Wanted is the biaxial strain in the (0001) plane at which the strain normal to the plane of ZrHf2Se5S (P3m1) comes to -0.326 %, give or take 0.060 %. The answer comes from calculations with PBE+D3(BJ) in the unnamed plane-wave code. Runs are possible only at -1.6, -0.8, +0.8 and +1.6 %.

A first calculation at -1.6 % yields 0.599 %.

So far the value is too high. It is known that a crystal that is stretched in a plane usually gets thinner across it. This points to +0.8 % as the next setting. The result is -0.316 %.

This meets the target of -0.326 %. The search took two runs.